For TiMoC2 (R-3m), the strain along [0001] under uniaxial stress is sought at which the Fermi velocity comes to 5.346 ×10⁵ m/s (within 0.010 ×10⁵ m/s). Calculations with r2SCAN in GPAW were used for this. Apart from -1.2, 0, +1.2 and +2.4 %, no settings are accessible to the runs.

The initial run was done at 0 % and yields 5.424 ×10⁵ m/s. As the result is too high and the direction is not yet clear from one point, +1.2 % was tried as well. This gives 5.348 ×10⁵ m/s. The result is close enough to the target of 5.346 ×10⁵ m/s, and two runs were needed in total.